Among 13 crystals with the cubic Laves structure, the workflow searches for one with an elastic constant C44 of 14.3 GPa within 3.0 GPa. The elastic constant C44 is obtained from PET-OMAD-S calculations in UPET, one candidate at a time.

Before the search begins, the volume per atom of each candidate is taken from earlier calculations and listed in the table that follows.

| candidate | volume per atom (Å³) |
|---|---|
| LuAl2 | 18.82 |
| Au2Bi | 20.82 |
| NaBi2 | 33.13 |
| CdPt2 | 17.15 |
| ScAl2 | 17.76 |
| RbBi2 | 35.90 |
| LuNi2 | 14.18 |
| ZrV2 | 15.90 |
| V2W | 13.75 |
| NaAu2 | 19.74 |
| ZrW2 | 18.16 |
| CaIr2 | 17.47 |
| CsSb2 | 32.82 |

For crystals with the cubic Laves structure, earlier results indicate that the elastic constant C44 is mostly lower where the volume per atom is larger. The search uses this to decide which candidate to try.

1. Starting with ZrW2, the calculated elastic constant C44 is 80.2 GPa.
2. Since the value is too high, a candidate with a larger volume per atom is chosen next. This is RbBi2, whose volume per atom is 35.90 Å³, and its result is 12.9 GPa.

With this result inside the tolerance, the crystal is identified, and the workflow stops after two runs.